At which biaxial strain in the (111) plane does the volume per atom of NaF (rock salt) reach 12.780 Å³, within 0.020 Å³? This is determined by calculations with PBE in Quantum ESPRESSO. No settings other than -0.75, 0, +0.75 and +1.5 % were considered in the calculations.

A first run is made at 0 %. It gives 12.916 Å³. The next run used −0.75 %, which gave 12.787 Å³. This setting was chosen on the side indicated by physics, since stretching a crystal usually gives it more volume and the preceding value was too high. This value lies within the tolerance, so the search was concluded after two runs.